### Biaxial strain in its plane needed for ZrTiPtS6 (single layer) to reach a target band gap

The objective was a band gap of 1.33 eV (tolerance 0.01 eV) for ZrTiPtS6 (single layer), adjusted through the biaxial strain in its plane. Runs were done in GPAW with r2SCAN. Runs were possible only at 0, +0.75, +1.5 and +3 %.

Run one was done at 0 % and gave 1.20 eV. Since the first run was already at the limit of the range and gave too low a value, the remaining settings all lay in one direction. +1.5 % was selected next. Result: 1.27 eV. A linear estimate from the last two results put the target at about +2.79 %. The run was made at +3 %, the closest setting, and gave 1.33 eV. The tolerance was met, and the search ended here.